Target: a Young's modulus of 651.4 GPa, within 10.0 GPa. Candidates: 11 crystals of space group Amm2. Method: PBEsol in the unnamed code, one candidate per run.

Values of volume per atom for each candidate, from earlier calculations, are listed below.

```
candidate   volume per atom (Å³)
WMoSiGe3                   14.47
Ba2TiPbO6                  14.39
Al3Fe2Ni3                  11.49
AlIn3BiAs3                 28.98
Sr2NbBiO6                  22.87
NbInPb2O6                  14.35
Al4Sb3As                   27.52
Ta2WCN2                    10.54
YBi3Se2O4                  17.90
CoRh                       12.12
TiTaAl4                    15.66
```

For crystals of space group Amm2, earlier results indicate that a larger volume per atom mostly goes with a lower Young's modulus. The next candidate is chosen on this basis. First run: Ba2TiPbO6, with a Young's modulus of 164.5 GPa. Since the value is below the target, Ta2WCN2 is chosen next for its smaller volume per atom of 10.54 Å³. It yields 646.1 GPa. This meets the target of 651.4 GPa, so the search ends with this crystal after two runs.